Dependence of the volume per atom of CsSrCl3 (Cm) on share of Cl replaced by Br

The share of Cl replaced by Br required for CsSrCl3 (Cm) to have a volume per atom of 37.79 Å³, within a tolerance of 0.30 Å³, is found through a series of PBEsol calculations in GPAW. Calculations are available only at the settings 0, 33.3, 66.7 and 100 %.

At 100 %, the initial run gives 41.47 Å³. The value from the first run, made at the end of the available range, is too high. The search accordingly moves to the settings that remain on one side, beginning with 66.7 %, which gives 39.36 Å³. Following a straight line through the two latest results leads to about 42 %. The nearest setting, 33.3 %, produces 37.67 Å³. This satisfies the tolerance, which concludes the search.